The aim here is to find the pressure at which WMoS4 (C2/m) attains a band gap of 0.50 eV, to within 0.02 eV. The answer comes from calculations with PBE+D3(BJ), run in the unnamed plane-wave code. Within this study, a crystal can be computed at 0, 1.5, 3 and 6 GPa only.

An initial run is made at 0 GPa, and it gives 0.81 eV. With the extreme setting of the first run giving too high a result, every remaining candidate lay on a single side of it. Of these, 3 GPa was tried next, and the calculation returned 0.62 eV.

Drawing a straight line through the last two points places the target near 4.9 GPa. The run is made at 6 GPa, the nearest possible setting, and returns 0.49 eV. That is close enough to the target of 0.50 eV, so the search stops after three runs.